## Pressure required for a target mean nearest-neighbour distance in Cu3SbS4 (I-42m)

At which pressure does the mean nearest-neighbour distance of Cu3SbS4 (I-42m) reach 2.24 Å, within 0.01 Å? This is answered with r2SCAN calculations in the unnamed plane-wave code. Runs are available only at 0, 4, 8 and 12 GPa.

The search begins at 0 GPa, with a result of 2.31 Å.

The result so far is too high, and pressure usually brings the atoms closer together. This points to 4 GPa, which gives 2.27 Å.

By a linear estimate the target lies at about 7.0 GPa. The next run is at the nearest available setting, 8 GPa: 2.24 Å.

The target was 2.24 Å. This result is within tolerance, and the search stops here.